Selecting among crystals of space group Amm2 by their Young's modulus

Using PET-OMat-S in UPET, we went through 10 crystals of space group Amm2 one candidate at a time, looking for one with a Young's modulus of 105 GPa, within 7 GPa. We start from the mean nearest-neighbour distance values of the candidates, which earlier calculations have already provided.

| candidate | mean nearest-neighbour distance (Å) |
|---|---|
| VWB2 | 2.059 |
| ZrNbZn2 | 2.661 |
| Fe3Ni5 | 2.441 |
| Mg4SiGe3 | 2.757 |
| CoPd3Ge2 | 2.522 |
| Zr3Ta3Ga4 | 2.649 |
| GaIn3N4 | 2.075 |
| Ti2TaNi3Ge3 | 2.472 |
| TaV2Mn3Sn2 | 2.644 |
| Al2Co3Cu3 | 2.525 |

Earlier results for crystals of space group Amm2 show that those with a larger mean nearest-neighbour distance mostly have a lower Young's modulus, and we use this to guide the choice among them.

We begin with Fe3Ni5, whose Young's modulus comes out at 271 GPa.

The result exceeds the target, which points to a larger mean nearest-neighbour distance. We therefore take ZrNbZn2 (2.661 Å) and obtain 102 GPa.

This is close enough to 105 GPa to satisfy the tolerance, and we take this crystal as the result.